### Setting the pressure to reach a chosen change in volume per atom in SrZrCo2O6 (P4/mmm)

For SrZrCo2O6 (P4/mmm), we search for the pressure that brings the change in volume per atom to −3.1 %. A result within 0.2 % counts as a match. The method is optB88-vdW, and the program is SIESTA 5.4.2. Only the following settings are possible for the runs: 3, 6, 9 and 12 GPa.

The first run is at 12 GPa. It gives −5.0 %. The search started at one end of the range, and the result was too low. That leaves only the settings on one side. I chose 6 GPa for the next run. The result was −2.7 %.

One of the runs at 6 GPa and 12 GPa is too high and one is too low. So we choose 9 GPa, between them. The result is −3.9 %. 6 GPa and 9 GPa are neighbouring settings. Their results enclose the target of −3.1 %. Still, both miss the tolerance. The nearer result is for 6 GPa, at −2.7 %. A straight line between them meets the target at about 7.0 GPa.